**Screening crystals with the cubic perovskite structure that contain oxygen by density**

Among 10 crystals with the cubic perovskite structure that contain oxygen, we looked for one with a density of 9.11 g/cm³, allowing 0.20 g/cm³, and evaluated the candidates one by one with MS2 in GPAW 26.7.0. The candidates and their known mean atomic mass are as follows.

| candidate | mean atomic mass (u) |
|---|---|
| HfPbO3 | 86.7 |
| CaTiO3 | 27.2 |
| SnPbO3 | 74.8 |
| PbZrO3 | 69.3 |
| SrHfO3 | 62.8 |
| CaHfO3 | 53.3 |
| BaTiO3 | 46.6 |
| PbTiO3 | 60.6 |
| SrGeO3 | 41.6 |
| SrTiO3 | 36.7 |

Among crystals with the cubic perovskite structure that contain oxygen, a higher mean atomic mass has mostly gone with a higher density in earlier results, and this guides which candidate to try.

The first candidate is PbZrO3, whose density comes out as 8.07 g/cm³. As this falls short of the target, we moved to SnPbO3, a crystal with a higher mean atomic mass (74.8 u), which gives 9.23 g/cm³. This lies within the tolerance around the target of 9.11 g/cm³, so this crystal is the one sought, found after two runs.